For Zr2Mo3Sn2C3 (P3m1), the lattice parameter a is to be brought to 3.26 Å within 0.01 Å by choosing the pressure. Runs use PBE in GPAW. The available settings are 0, 3, 6 and 12 GPa, and no others.

Starting at 0 GPa, the value comes out at 3.36 Å. The value so far is too high. Since pressure usually shortens the lattice parameters, the next setting is 3 GPa, on the side this points to. It gives 3.33 Å. A straight line through the last two runs reaches the target at about 10.0 GPa. The nearest available setting, 12 GPa, gives 3.26 Å. This lies close enough to the target of 3.26 Å, and the search stops after three runs.

All runs described above, in the order they were made:

| pressure (GPa) | a (Å) |
|---|---|
| 0 | 3.36 |
| 3 | 3.33 |
| 12 | 3.26 |